# Determination of the biaxial strain in the (0001) plane at which SiC2 (P-3m1) attains a target band gap

It was to be determined at which biaxial strain in the (0001) plane the band gap of SiC2 (P-3m1) comes to 0.46 eV within 0.01 eV. Calculations were performed with VASP at the optB86b-vdW level. Runs are available at -0.5, 0, +0.5 and +1 % only.

Initially, −0.5 % was used, and 0.20 eV was obtained. A value below the target was obtained in the first run, which used a setting at one end of the range. The search is therefore continued on the one remaining side, with 0 %. The result is 0.29 eV. A linear estimate from the two most recent runs gives about +0.94 %. Since +1 % is the nearest available setting, it was used. The result was 0.45 eV. This lies within the tolerance, and the search is ended.